### Matching a wanted band gap among crystals of space group R3m that contain hydrogen

We look among 10 crystals of space group R3m that contain hydrogen for a band gap of 0.993 eV, within 0.100 eV. The band gap is computed for a single candidate at a time, using r2SCAN in VASP.

For each candidate, the volume per atom comes from earlier calculations. They are listed here.

```
candidate  volume per atom (Å³)
SrPH                      20.95
LiHO                       7.59
ScGe3H3S6                 25.04
InGe3H3O6                 14.27
NaHO                       9.70
LuGe3H3O6                 14.48
KHO                       14.68
SrSbH                     26.69
BaAsH                     26.35
K2HN                      20.52
```

For crystals of space group R3m that contain hydrogen, earlier results point one way. When the volume per atom is larger, the band gap is mostly smaller. That helps decide which candidate to try.

1. For ScGe3H3S6, the first candidate, the band gap is 1.485 eV.
2. That is too high. So the next crystal should have a larger volume per atom. We pick SrSbH, with 26.69 Å³. It gives 0.612 eV.
3. A linear estimate points to a volume per atom near 25.97 Å³. The nearest remaining candidate is BaAsH, with 26.35 Å³. Its result is 0.958 eV.

The result is within the tolerance of the target value. This crystal is the answer.